At which strain along [100] under uniaxial stress does the volume per atom of CoBiTe (P2/m) reach 22.420 Å³, within 0.020 Å³? Calculations with PET-MAD-S 1.6 in UPET answer this. Runs could be performed at -1.2, 0, +1.2 and +2.4 % and at no other settings.

Starting at 0 %, the value obtained is 22.293 Å³.

Here the value was too low, and stretching a crystal usually gives it more volume. The next setting chosen on that basis was +1.2 %, giving 22.407 Å³. Since this is within the tolerance of the target value, the search was complete after two runs.